## Locating a target change in volume per atom among europium-doped crystals

Among 10 europium-doped crystals, the one with a change in volume per atom of 0.9 %, within 0.1 %, was sought. The change in volume per atom was calculated for one candidate at a time at the PBEsol level with the unnamed code.

Below, the distance to the site's neighbours known from earlier calculations is tabulated for each of the candidates.

| candidate | crystal structure | defect | mean distance to neighbours (Å) |
|---|---|---|---|
| GaN | wurtzite | Eu-doped, cell of 36 atoms | 2.2226 |
| Al3Ga2InN6 | Cm | Eu-doped, cell of 48 atoms | 2.2274 |
| La3NbO7 | Pnma | Eu-doped, cell of 44 atoms | 2.3684 |
| BaLa2MnS5 | I4/mcm | Eu-doped, cell of 36 atoms | 2.9804 |
| La2O3 | P-3m1 | Eu-doped, cell of 45 atoms | 2.4445 |
| K4ZnP2 | R-3m | Eu-doped, cell of 28 atoms | 3.5513 |
| K2MgH4 | I4/mmm | Eu-doped, +3.6% biaxial strain in the (001) plane, cell of 63 atoms | 2.5348 |
| SrHfP2 | R-3m | Eu-doped, cell of 28 atoms | 2.9145 |
| LaAlO3 | R-3c | Eu-doped, cell of 40 atoms | 2.6582 |
| La2SeO2 | P-3m1 | Eu-doped, cell of 30 atoms | 2.3732 |

The choice of the next candidate was based on earlier results for europium-doped crystals, according to which a larger distance to the site's neighbours is mostly accompanied by a smaller change in volume per atom. The calculation for Eu-doped K2MgH4, chosen as the first candidate, yielded -0.2 %. This result is too low, so a crystal with a smaller distance to the site's neighbours was chosen next: Eu-doped GaN, whose distance to the site's neighbours is 2.2226 Å. It gave 3.1 %. A straight line through the last two results put the target at a distance to the site's neighbours of about 2.4307 Å. Of the candidates left, Eu-doped La2O3 came nearest, at 2.4445 Å, and gave -0.7 %. Fitting a straight line to the last two results pointed to a distance to the site's neighbours of about 2.3511 Å. Next was Eu-doped La3NbO7, with 2.3684 Å, the nearest available. Result: -0.5 %. The value being below the target, the next candidate was Eu-doped Al3Ga2InN6, which has a smaller distance to the site's neighbours (2.2274 Å). It gave 0.9 %. Agreement within the tolerance was thereby obtained, and the search among the crystals was ended after five runs.